Which thickness of a film with (001) faces brings BaCl2 (Pnma) to the desired minimum direct gap

I looked for the thickness of a film with (001) faces at which BaCl2 (Pnma) has a minimum direct gap of 5.68 eV, allowing 0.04 eV either way, using r2SCAN in GPAW 26.7.0. The calculations can only be carried out at 4.7, 9.4, 14 and 18.7 Å, so the answer is limited to these settings.

The first run, at 4.7 Å, gave 6.43 eV. With the extreme setting of the first run giving too high a result, every remaining candidate lay on a single side of it. Of these, 9.4 Å was tried next, and the calculation returned 5.97 eV. The direction was right, though the step was too small. A run further on, at 14 Å, gave 5.77 eV. This was a step in the right direction but not a sufficient one, so I went on to 18.7 Å. It gave 5.68 eV. As this is within the tolerance, no further runs were needed. The search took four runs in total.